The question addressed is which of 13 crystals that contain aluminium has a formation energy of -0.62 eV/atom, within 0.02 eV/atom. The formation energy is calculated one candidate at a time with PET-OMat-S in UPET 0.3.1. Values of mean nearest-neighbour distance from earlier calculations are given below for each candidate.

| candidate | structure | mean nearest-neighbour distance (Å) |
|---|---|---|
| Al7Ga | Fm-3m | 2.8664 |
| TaAl2Ag | I4/mmm | 2.8470 |
| Al2Ga3Sb5 | Imm2 | 2.6921 |
| AlCuIr2 | P3m1 | 2.6043 |
| Al4SbAs3 | P3m1 | 2.5098 |
| Al4AsPN2 | Pm | 2.0486 |
| CsSrAl7Ge | P4mm | 2.8413 |
| AlCo2Ni | P2_1/m | 2.4378 |
| AlTlAsP | Pmn2_1 | 2.4983 |
| Al5GaP6 | C2/m | 2.5250 |
| Al2NiCu | R3m | 2.4916 |
| Al3As2P | P3m1 | 2.4342 |
| Al3NiCu2 | P4/mmm | 2.5350 |

For crystals that contain aluminium, it is known from earlier results that a larger mean nearest-neighbour distance mostly goes with a higher formation energy. Candidates are chosen with this in mind.

A first calculation was made for Al3As2P, giving -0.52 eV/atom.

Since the result was too high, Al4AsPN2 was chosen next for its smaller mean nearest-neighbour distance of 2.0486 Å. A value of -0.62 eV/atom was obtained.

The result matches the target, -0.62 eV/atom, and this crystal is accepted. The search is completed after two runs.